We determine the biaxial strain in the (001) plane at which the minimum direct gap of GaCuS2 (I-42d) reaches 1.29 eV within 0.01 eV, using r2SCAN calculations in the unnamed plane-wave code. Calculations are available only at the following settings: -1.5, -0.75, 0, +0.75 and +1.5 %.

The first setting, +0.75 %, yields 1.22 eV.

The result is below the target. A single run does not indicate the direction, so −0.75 % is tested next, giving 1.29 eV.

As this is within tolerance of the target value, no further runs are needed.